Find the pressure for which the Fermi velocity of V3Ag (Cu3Au type) is 2.423 ×10⁵ m/s, to within 0.006 ×10⁵ m/s. The Fermi velocity comes from r2SCAN calculations in VASP. The available settings are 0, 2.5, 5 and 7.5 GPa. There are no runs at any other setting.

We start at 0 GPa. That gives 2.380 ×10⁵ m/s.

We started at one end of the settings and landed too low. So the search continues on the only side left, with 5 GPa, giving 2.465 ×10⁵ m/s.

On a straight line through the last two results, the target sits at about 2.5 GPa. At 2.5 GPa, the nearest setting, we get 2.422 ×10⁵ m/s.

This lies within the tolerance of the target, and the search is done.